Among 12 films with (010) faces, the one sought has an ionisation energy of 7.707 eV, allowing 0.100 eV. Its ionisation energy is obtained candidate by candidate with PBEsol in Quantum ESPRESSO. All structures were first relaxed with PBE. Known values of the band gap from earlier calculations are collected for all candidates here.

```json
[
  {"candidate": "Cd3Te2Se(010)", "crystal structure": "Imm2", "film": "20.6 Å", "band gap (eV)": 0.779},
  {"candidate": "PbCO3(010)", "crystal structure": "Pnma", "film": "10.5 Å", "band gap (eV)": 3.370},
  {"candidate": "Zr2SnO6(010)", "crystal structure": "–", "film": "8 Å, Sn at the surface", "band gap (eV)": 1.658},
  {"candidate": "MgHf2O5(010)", "crystal structure": "Cmcm", "film": "10.4 Å", "band gap (eV)": 3.513},
  {"candidate": "Ga3SbP2(010)", "crystal structure": "Imm2", "film": "12.2 Å", "band gap (eV)": 0.448},
  {"candidate": "ZrGeO4(010)", "crystal structure": "Cmmm", "film": "16.9 Å", "band gap (eV)": 0.923},
  {"candidate": "Zr2WO6(010)", "crystal structure": "–", "film": "8 Å, W at the surface", "band gap (eV)": 1.432},
  {"candidate": "MgSiAs2(010)", "crystal structure": "Pna2_1", "film": "12.6 Å", "band gap (eV)": 1.318},
  {"candidate": "Sc2AlN3(010)", "crystal structure": "Immm", "film": "8.9 Å", "band gap (eV)": 0.609},
  {"candidate": "Nb2Se3(010)", "crystal structure": "P2_1/m", "film": "5.2 Å", "band gap (eV)": 0.291},
  {"candidate": "SiGeO4(010)", "crystal structure": "P2_12_12", "film": "4.7 Å", "band gap (eV)": 3.683},
  {"candidate": "AlGaInP3(010)", "crystal structure": "Imm2", "film": "8.0 Å", "band gap (eV)": 1.202}
]
```

Earlier results for films with (010) faces show that those with a larger band gap mostly have a higher ionisation energy. This guides the choice among the candidates.

Starting with Cd3Te2Se(010) gives 5.332 eV. With the result too low, PbCO3(010) is chosen for its larger band gap of 3.370 eV. It returns 6.760 eV. The value is below the target. A candidate with a larger band gap, SiGeO4(010) at 3.683 eV, gives 7.692 eV. Here the crystal that was looked for is found, and no further candidates are needed.